We want to find the biaxial strain in the (0001) plane at which the product of resistivity and mean free path of NbN (NiAs type) reaches 20.611 ×10⁻¹⁶ Ω m², within 0.200 ×10⁻¹⁶ Ω m². To answer this, we run PBEsol calculations in VASP. Keep in mind that runs are possible at -2, -1, 0, +1 and +2 % and at no other settings.

A first run at +2 % gives a value of 18.470 ×10⁻¹⁶ Ω m². Since the first run sat at an extreme setting and gave too low a value, only one direction is left to search. The next run used 0 %. It gave 20.516 ×10⁻¹⁶ Ω m². That lies close enough to the target of 20.611 ×10⁻¹⁶ Ω m², and the search is complete after two runs.